**Finding the pressure that gives LiNbO3 (R3c) a set mean nearest-neighbour distance**

The mean nearest-neighbour distance of LiNbO3 (R3c) depends on the pressure. We look for the setting that gives 1.9223 Å, within 0.0008 Å. Each run uses SevenNet-0+D3(BJ) in SevenNet 0.13.0. Our data set gives results at 0, 1.5, 3 and 6 GPa only.

We start at 0 GPa. The result is 1.9306 Å.
Our current result is too high. Because pressure usually brings the atoms closer together, we choose 1.5 GPa next. That run gives 1.9261 Å.
The linear estimate from the last two runs is about 2.8 GPa. The nearest setting we can use is 3 GPa. The result is 1.9219 Å.
This is close enough. We end the search here.